To find the share of Na replaced by Li that brings the density of Na4AgBr2Cl3 (Immm) to 3.424 g/cm³ (within 0.007 g/cm³), I ran a series of PBEsol calculations in the unnamed code. Keep in mind that I can only compute at 0, 25, 50, 75 and 100 %.

I started at 50 % and got 3.443 g/cm³.

This is above the target, but one run isn't enough to know where to go, so the second run was at 25 %, giving 3.409 g/cm³.

Neither 25 % nor 50 % is within the tolerance, although 3.424 g/cm³ lies between their results and there is no setting in between. 25 % is the closest, giving 3.409 g/cm³. Linear interpolation gives about 36 % for the target.